The task was to find which of 8 crystals that contain germanium had a shear modulus of 35 GPa, within 1 GPa. The shear modulus was calculated with PET-OMAD-S in UPET for one candidate at a time.

For each candidate, the volume per atom was available from previous calculations. These values are listed here.

| candidate | volume per atom (Å³) |
|---|---|
| Si2Ge4SnPb (I-4) | 25.129 |
| PdPtGe (Pm) | 14.910 |
| CaGe (Cmcm) | 23.983 |
| TiWSiGe (Pmm2) | 14.846 |
| GeSnSbCl (Amm2) | 24.145 |
| PdPtSiGe (Cm) | 15.336 |
| Cs2HgGeCl6 (Amm2) | 29.252 |
| Pd2SiGe (P2_1/c) | 15.152 |

We used a trend seen in earlier results for crystals that contain germanium: a larger volume per atom mostly went with a lower shear modulus. We started with Si2Ge4SnPb, which gave 28 GPa. Since the value was too low, the next candidate had a smaller volume per atom. This was CaGe, with a volume per atom of 23.983 Å³, and it gave 35 GPa. The calculation for CaGe gave 35 GPa, which met the target of 35 GPa. In total, two runs were needed.